At which share of Ga replaced by In does the lattice parameter a of GaS (single layer) reach 3.630 Å, within 0.010 Å? Calculations with SevenNet-0 in SevenNet answer this. The possible settings are 0, 25, 50, 75 and 100 %. Values between them were not calculated.

The first run is made at 75 %. The result is 3.842 Å. The result is too high. A second run at 50 % shows the direction. It gives 3.757 Å. The step went in the right direction but fell short. At 25 %, further along, the value is 3.701 Å. The last run came closer without reaching the target. The search continues to 0 %. This yields 3.635 Å. This is close enough to the target. The search took four runs in all.